The task is to pick from 9 films that contain caesium the one whose ionisation energy is 2.2 eV, to within 0.2 eV. Each candidate in turn is calculated with PBEsol, using GPAW. The table below shows the band gap of each candidate, as found in earlier calculations.

| candidate | crystal structure | film | band gap (eV) |
|---|---|---|---|
| Cs2PtC2(11-20) | P-3m1 | 8.4 Å | 0.742 |
| CsI3(010) | Pnma | 13.6 Å | 1.835 |
| Cs2SiF6(110) | Fm-3m | 9.4 Å | 6.508 |
| CsBSe3(001) | P2_1/c | 8.9 Å | 1.646 |
| CsF(110) | rock salt | 10.5 Å | 4.361 |
| CsBiF6(11-20) | R-3 | 4.0 Å | 3.551 |
| Cs2HF(11-20) | R-3m | 6.5 Å | 2.403 |
| CsMgCl3(10-10) | P6_3/mmc | 6.2 Å | 5.128 |
| Cs2InAgF6(110) | Fm-3m | 9.6 Å | 2.130 |

A guide for films that contain caesium: when the band gap is larger, the ionisation energy is mostly higher. Earlier results show this.

The first calculation, for CsF(110), gives an ionisation energy of 5.2 eV. The value is too high. Next comes CsI3(010), whose band gap is smaller, at 1.835 eV. It gives 5.7 eV. With CsI3(010), the value moved away from the target. So the band gap does not settle the result by itself. We keep searching. We need to come down, so we choose Cs2PtC2(11-20), whose band gap is smaller, at 0.742 eV. This gives 2.3 eV. The search succeeds with Cs2PtC2(11-20), at 2.3 eV, after three runs.